## Setting the biaxial strain in the (001) plane to reach a chosen in-plane stress in CdTe (zinc blende)

We want to find the biaxial strain in the (001) plane at which the in-plane stress of CdTe (zinc blende) reaches −1.00 GPa, within 0.10 GPa. We answer this with calculations using PBEsol in Quantum ESPRESSO. Only the following settings are possible for the runs: -2.4, -1.2, +1.2 and +2.4 %.

At −1.2 %, the first run gives −0.50 GPa.

The value so far is too high. We know that more stretching needs more tensile stress. So the next run used −2.4 %. It gave −1.03 GPa.

This is within the tolerance, and the search is finished.